# Selecting crystals that contain barium by their mean nearest-neighbour distance: a worked example

Goal: among 11 crystals that contain barium, find one whose mean nearest-neighbour distance is 1.69 Å within 0.02 Å. Method: PW91 calculations in SIESTA, one candidate after another. Below, the candidates are listed together with their mean atomic mass, which is known beforehand.

| candidate | mean atomic mass (u) |
|---|---|
| BaCu2S2 (I4/mmm) | 65.71 |
| Ba2CuSe3 (P-6) | 95.85 |
| Ba2GePbF12 (C2/m) | 48.90 |
| BaSb2O6 (P-31m) | 52.98 |
| BaCu2Se2 (I4/mmm) | 84.47 |
| BaMoP2O8 (C2/m) | 35.27 |
| BaCaTi2O6 (Pm) | 36.91 |
| Ba2HfO4 (I4/mmm) | 73.88 |
| Ba2LaTaO6 (C2/m) | 69.05 |
| Ba2CuS3 (P-6) | 72.40 |
| Ba2TiSnO6 (P4/mmm) | 53.72 |

Among crystals that contain barium, a higher mean atomic mass mostly goes with a larger mean nearest-neighbour distance, as earlier results show. We use this to choose among the candidates. We start with BaCaTi2O6, which gives 2.03 Å. This is too high, so the next candidate should have a lower mean atomic mass. We take BaMoP2O8, whose mean atomic mass is 35.27 u. It gives 1.70 Å. The value is within the tolerance. This crystal is therefore the one sought, and the search ends after two runs.